The mean nearest-neighbour distance of Hf2Ti2C3N (R3m) should come to 2.200 Å, within 0.002 Å. I search over the pressure, with optB88-vdW in CP2K 2026.2. I have no settings other than 0, 3, 6 and 12 GPa to work with.

I start at 6 GPa. It gives 2.192 Å. I need to correct a value that is too low. Given that pressure usually brings the atoms closer together, the setting to try is 0 GPa. It yields 2.208 Å. A linear estimate gives about 3.0 GPa. I take 3 GPa, the nearest setting, and get 2.200 Å. That meets the target of 2.200 Å, and I end the search.

The runs described above, in the order they were made:

```
pressure (GPa),mean nearest-neighbour distance (Å)
6,2.192
0,2.208
3,2.200
```